We now seek, among 12 crystals that contain bismuth, a crystal with a formation energy of −2.54 eV/atom, allowing 0.10 eV/atom. The formation energy is obtained with MACE-MPA-0 in MACE 0.3.16 for one candidate after another.

For each candidate, the volume per atom is already known from previous calculations, and the table below gathers them.

| candidate | structure | volume per atom (Å³) |
|---|---|---|
| NbPb2BiO6 | Amm2 | 17.60 |
| PbBiSbTe4 | I-4m2 | 36.12 |
| LaAl2BiO6 | R32 | 11.21 |
| Ge2BiSbTe4Se | Cm | 32.32 |
| YAl2BiO6 | R32 | 10.84 |
| BiSb3 | R-3m | 33.74 |
| TlBiSeO | C2/m | 24.75 |
| SmCuBiO4 | I4mm | 13.98 |
| KLaHfBiO6 | F-43m | 15.20 |
| KTi2BiO6 | I-42m | 11.98 |
| YCu3Bi2O6 | C2/m | 16.82 |
| K3Ag3Bi2 | P-6m2 | 32.69 |

The choice is guided by what earlier results show for crystals that contain bismuth: a larger volume per atom usually comes with a higher formation energy.

For Ge2BiSbTe4Se, the first candidate, the calculation gives a formation energy of −0.15 eV/atom. Since the value is too high, the next candidate is KTi2BiO6, with a smaller volume per atom of 11.98 Å³. Its result is −2.52 eV/atom. Its result lies within the tolerance of the target, so this is the crystal sought, found after two runs.